**Films with (010) faces that contain molybdenum: matching a target surface energy**

Target: a surface energy of 2.9 J/m², within 0.1 J/m². The candidates are 12 films with (010) faces that contain molybdenum. Their surface energy is calculated one by one with PET-OMAD-S in UPET 0.3.1.

Earlier calculations give the mean nearest-neighbour distance of each candidate. The table lists them.

```
candidate,crystal structure,film,mean nearest-neighbour distance (Å)
MoSiGe(010),P2_1/m,3.4 Å,2.46
W3MoSi8(010),Cmmm,11.8 Å,2.55
WMo(010),Cmmm,11.2 Å,2.67
TiMo2(010),Fmmm,11.4 Å,2.66
TaW2Mo2(010),Fmm2,4.5 Å,2.59
Ta2WMo2(010),Fmmm,6.8 Å,2.71
Ti2TaMo3(010),Cmmm,6.9 Å,2.66
Al4RuMo(010),Cmmm,12.7 Å,2.59
W2MoSi5Ge(010),Cm,6.8 Å,2.55
Mo2Si3Ge(010),Amm2,6.8 Å,2.56
WMoSi2Ge2(010),Amm2,4.6 Å,2.53
WMoSi4(010),Cmmm,7.8 Å,2.54
```

Earlier results for films with (010) faces that contain molybdenum show a trend. Those with a larger mean nearest-neighbour distance mostly have a higher surface energy. This guides the choice. The rule applies only to films with (010) faces that contain molybdenum.

The search starts with W3MoSi8(010). The result is 2.5 J/m².

Too low. The next pick is TaW2Mo2(010), whose mean nearest-neighbour distance is larger, at 2.59 Å. The result is 3.0 J/m².

With 3.0 J/m², TaW2Mo2(010) is close enough to 2.9 J/m². The search ends here.